The aim is to find, among 12 crystals that contain aluminium, one with a formation energy of -0.2432 eV/atom, within 0.0400 eV/atom. We calculate the formation energy for one candidate at a time with PBEsol in VASP 6.6.1.

Earlier calculations have already provided the volume per atom for all candidates. They are:

| candidate | structure | volume per atom (Å³) |
|---|---|---|
| AlGaIn4N6 | P3m1 | 13.94 |
| AlGaSbAs | C2/m | 20.31 |
| AlRh | P3m1 | 14.24 |
| V3Al3N8 | P-6 | 12.41 |
| Al3Ag | P-6m2 | 16.32 |
| AlGa4As2P3 | Cm | 21.14 |
| AlIn5P6 | Cm | 24.48 |
| Al3InN4 | I4/mmm | 9.53 |
| Al3AsP2 | C222 | 21.25 |
| AlGa3InAs5 | C2 | 23.78 |
| AlCoIrW | P4mm | 13.05 |
| AlGaAg2O4 | Pc | 12.98 |

The choice is guided by earlier results for crystals that contain aluminium, where the formation energy is mostly higher when the volume per atom is larger. The first candidate is Al3AsP2, with a formation energy of -0.5231 eV/atom. That is too low, so next comes a crystal with a larger volume per atom: AlIn5P6, at 24.48 Å³. It gives -0.2560 eV/atom. That matches the target of -0.2432 eV/atom, so the search ends here.